Finding a wanted transverse speed of sound among crystals that contain antimony

Among 9 crystals that contain antimony, I searched for one with a transverse speed of sound of 0.93 km/s, within 0.04 km/s. The calculations used PET-OMAD-S in UPET 0.3.1, one candidate per run.

The mean atomic mass is already known for each candidate. Here it is:

```
candidate     structure  mean atomic mass (u)
Ti3Sb             Pm-3n                    66
In3AgSbAsSe2         Pm                   101
Sc2SbP           P4/mmm                    61
Al2GaSbAs2         P3m1                    66
In5Sb2P3          I-4m2                    91
InCuAu2Sb          P3m1                   139
GaIn2Sb2As         Imm2                   103
K2LiSb             Cmcm                    52
Cu4Bi3SbS8           Pm                    79
```

For crystals that contain antimony, earlier results link the two properties in opposite directions. Those with a higher mean atomic mass mostly have a lower transverse speed of sound. I picked candidates on that basis. The search began with GaIn2Sb2As. That gives 1.95 km/s. The result is above the target. I moved to a crystal with a higher mean atomic mass, InCuAu2Sb with 139 u. It comes out at 0.95 km/s. That settles it, after two runs in total.